At which share of Se replaced by S does the lattice parameter a of Zn3Be2Te3Se2 (R3m) come to 6.975 Å, within 0.006 Å? The question is addressed by calculations with PBE, carried out in the unnamed plane-wave code. Runs can be carried out at 0, 25, 50, 75 and 100 %, and at no other settings.

The search begins at 25 %, where the result is 7.071 Å.
A second run at 0 % serves to find the direction, as the first value is too high. This run yields 7.101 Å.
The last step went the wrong way, so the next run is made on the other side, at 75 %. The result is 7.004 Å.
A straight line through the last two runs reaches the target at about 97 %. The nearest available setting is 100 %, which gives 6.974 Å.
That value is acceptable, and the search is complete.